**NaHg2 (P6/mmm): the thickness of a film with (10-10) faces required for a given work function**

What thickness of a film with (10-10) faces brings the work function of NaHg2 (P6/mmm) to 3.399 eV, within 0.020 eV? This was settled by calculations with PBE, using VASP. Calculations are restricted to the settings 4.5, 9, 13.5 and 17.9 Å, and no others can be run.

At 9 Å, the first run gave 3.740 eV.

Too high a value was obtained, and one run does not show which way to go. A second run at 4.5 Å gave 3.402 eV. The target of 3.399 eV is met within the tolerance, so no further runs were needed.